Finding the pressure that gives HfO2 (P4_2/nmc) the lattice parameter c I want

To find the pressure at which HfO2 (P4_2/nmc) has a lattice parameter c of 5.047 Å (within 0.007 Å), I ran a series of PET-OMat-S+D3(BJ) calculations with UPET 0.3.1. We can run the calculation at 0, 3, 6, 9 and 12 GPa and at no other setting.

The first run, at 0 GPa, gives 5.187 Å. At this point the result is too high. We know that pressure usually shortens the lattice parameters, so the search moves to 3 GPa, and that run gives 5.145 Å. A straight line through the last two runs reaches the target at about 10.0 GPa. The nearest available setting is 9 GPa, which gives 5.076 Å. From a straight line through the last two runs, the target should be met at around 11.5 GPa. The closest setting is 12 GPa, and it gives 5.047 Å. That is within the tolerance of the target, so the search stops here.